The search looks among 13 crystals of three elements for one with a band gap of 1.142 eV ± 0.100 eV. Candidates are calculated one by one with PBE+D3 in ABINIT. Lattice parameters and atomic positions were fixed at the values from a PBE relaxation.

Already available is the mean atomic mass of every candidate, as shown below.

```json
[
  {"candidate": "ZnSiN2", "structure": "P3m1", "mean atomic mass (u)": 30.4},
  {"candidate": "MgSnAs2", "structure": "P3m1", "mean atomic mass (u)": 73.2},
  {"candidate": "AlInS3", "structure": "R3c", "mean atomic mass (u)": 47.6},
  {"candidate": "Ba4TeSe3", "structure": "Pm-3m", "mean atomic mass (u)": 114.2},
  {"candidate": "In4SbAs3", "structure": "P-43m", "mean atomic mass (u)": 100.7},
  {"candidate": "ZnCd2Se3", "structure": "I-4m2", "mean atomic mass (u)": 87.9},
  {"candidate": "Al2InAs3", "structure": "Imm2", "mean atomic mass (u)": 65.6},
  {"candidate": "Be4Se3S", "structure": "P-43m", "mean atomic mass (u)": 38.1},
  {"candidate": "SiGeO4", "structure": "P-3m1", "mean atomic mass (u)": 27.5},
  {"candidate": "CsP4F13", "structure": "I-4", "mean atomic mass (u)": 28.0},
  {"candidate": "AlGa3O6", "structure": "Cm", "mean atomic mass (u)": 33.2},
  {"candidate": "Ga3InN4", "structure": "P3m1", "mean atomic mass (u)": 47.5},
  {"candidate": "CeSO", "structure": "half-Heusler", "mean atomic mass (u)": 62.7}
]
```

For crystals of three elements, earlier results indicate that the band gap is mostly smaller where the mean atomic mass is higher. The choice of candidates follows this trend. The search begins with SiGeO4, which gives 3.677 eV. That is too high, so a crystal with a higher mean atomic mass comes next: MgSnAs2, with a mean atomic mass of 73.2 u. It gives 0.000 eV. Linear estimate from the last two results: a mean atomic mass of about 59.0 u. Nearest remaining candidate: CeSO (62.7 u). Result: 1.106 eV. The search therefore ends: this is the crystal sought.